The aim is to find, among 12 crystals that contain oxygen, a crystal whose density is 3.93 g/cm³ to within 0.20 g/cm³. Each candidate is calculated in turn with r2SCAN using the unnamed code. The mean atomic mass, known beforehand for all candidates, is given in the table below.

\begin{tabular}{lr}
\hline
candidate & mean atomic mass (u) \\
\hline
SrSnO3 (Pnma) & 50.87 \\
La2CuO4 (I4/mmm) & 57.91 \\
TaNbAg2O6 (R3) & 58.56 \\
Gd2CuO4 (I4/mmm) & 63.15 \\
Al2O3 (R-3c) & 20.39 \\
ZrTiO4 (Pmma) & 33.85 \\
NaIO3 (P6\_3) & 39.58 \\
ZrHf3O8 (Cmmm) & 62.89 \\
ScWO4 (Cmmm) & 48.80 \\
In2Ag2SO3 (Pm) & 65.68 \\
Sc3O (P6\_322) & 37.72 \\
TaAgO3 (cubic perovskite) & 67.36 \\
\hline
\end{tabular}

For crystals that contain oxygen, earlier results show that the density is mostly higher where the mean atomic mass is higher, so the search follows that trend.

First up is In2Ag2SO3, with a result of 6.86 g/cm³.

As the result lies above the target, the search continues with NaIO3, where the mean atomic mass is lower at 39.58 u, and obtains 3.96 g/cm³.

This is the crystal we were looking for, so the search stops here.